Calculations with optB88-vdW in SIESTA were run on one candidate at a time to find which of 10 crystals that contain vanadium had a maximum atomic spin moment of 0.91 μB, within 0.04 μB. These calculations started from structures that had already been relaxed with PBE.

Earlier calculations had already given density of states near the Fermi level for every candidate. These values are listed below.

| candidate | structure | DOS within 0.2 eV of the Fermi level (states/eV per atom) |
|---|---|---|
| VWO4 | I-4m2 | 0.510 |
| YHf2V | Pmm2 | 1.115 |
| TiVO4 | I-4m2 | 0.542 |
| VBiSe2O2 | Cmmm | 0.554 |
| SrMgVO4 | I4mm | 0.330 |
| HfVO4 | I-4m2 | 0.576 |
| HfTiVN3 | Imm2 | 0.516 |
| Zr3VN | Cmcm | 0.879 |
| TiVO4 | Cmmm | 0.489 |
| V2O3 | R-3c | 0.974 |

Among crystals that contain vanadium, a higher density of states near the Fermi level had mostly gone with a larger maximum atomic spin moment in earlier results, and the choice was guided by this.

1. The first calculation, for TiVO4 (I-4m2), gave 0.96 μB.
2. To bring the value down toward the target, HfTiVN3 was taken next for its lower density of states near the Fermi level of 0.516 states/eV per atom. The result was 1.14 μB.
3. HfTiVN3 went against the expected trend, moving the result away from the target. Since density of states near the Fermi level did not account for this alone, the search continued. Being too high, the value called for a crystal with a lower density of states near the Fermi level. SrMgVO4, at 0.330 states/eV per atom, was chosen and gave 0.77 μB.
4. A straight line through the last two results gave about 0.400 states/eV per atom for the density of states near the Fermi level at the target. The candidate left closest to this was TiVO4 (Cmmm), at 0.489 states/eV per atom, and it gave 0.94 μB.

This crystal met the tolerance, and the search ended with it. In total, four runs were made.